The aim is to identify, among 13 crystals of three elements, a crystal with a minimum optical phonon frequency of 94.80 cm⁻¹ within 3.00 cm⁻¹, calculating the minimum optical phonon frequency of one candidate after another with PET-OMat-S in UPET. The following table gives, for each candidate, the bulk modulus obtained in earlier calculations.

| candidate | bulk modulus (GPa) |
|---|---|
| Ge5Sn2C (R3m) | 58.68 |
| LuFePt (Imma) | 117.85 |
| InNi2Sb (Immm) | 104.25 |
| Al4Ni3Ag (P4/mmm) | 136.08 |
| Fe3Co4Ni5 (Pmm2) | 178.02 |
| Cd3Ni3S4 (Pm) | 51.48 |
| Ni3Ag3Sn2 (P-4m2) | 114.18 |
| In2AuSb2 (C2/c) | 58.10 |
| Al2PdGe2 (P-3m1) | 77.02 |
| Zr2TaN3 (P-3m1) | 266.05 |
| NbWSi4 (Amm2) | 172.09 |
| Zn2TeSe (P3m1) | 46.73 |
| Hf3VB4 (Pm) | 197.94 |

For crystals of three elements, earlier calculations indicate that where the bulk modulus is higher, the minimum optical phonon frequency is mostly higher as well. This trend steers the search. The search opens with InNi2Sb, for which the result is 49.72 cm⁻¹. That is too low, so a crystal with a higher bulk modulus is chosen next: Hf3VB4, whose bulk modulus is 197.94 GPa. It gives 135.35 cm⁻¹. A straight line through the last two results puts the target at a bulk modulus of about 153.57 GPa. Of the candidates left, Al4Ni3Ag comes nearest, at 136.08 GPa, and gives 68.16 cm⁻¹. The last two results, taken on a straight line, point to a bulk modulus of about 160.61 GPa, so NbWSi4 is chosen, whose bulk modulus of 172.09 GPa is closest among those left. It gives 93.35 cm⁻¹. This meets the target of 94.80 cm⁻¹ within the tolerance, so this crystal is the match, after four runs.